Question: which pressure brings the volume per atom of HfTiVN3 (P3m1) to 9.94 Å³, within 0.03 Å³? Method: PET-MAD-S 1.6 in UPET 0.3.1. No setting other than 0, 4, 8 and 16 GPa is open for a run.

Starting at 0 GPa gives a value of 10.00 Å³. The value so far is too high. It is known that pressure lowers the volume per atom. The next setting is therefore 8 GPa. It gives 9.69 Å³. Since the target falls between the values at 0 GPa and 8 GPa, the next setting is 4 GPa. It gives 9.84 Å³. The search ends without a match. The target of 9.94 Å³ falls between the results for the neighbouring settings 0 GPa and 4 GPa. Neither result is within the tolerance. The best is 0 GPa, with 10.00 Å³. A straight line between them would reach the target at about 1.5 GPa.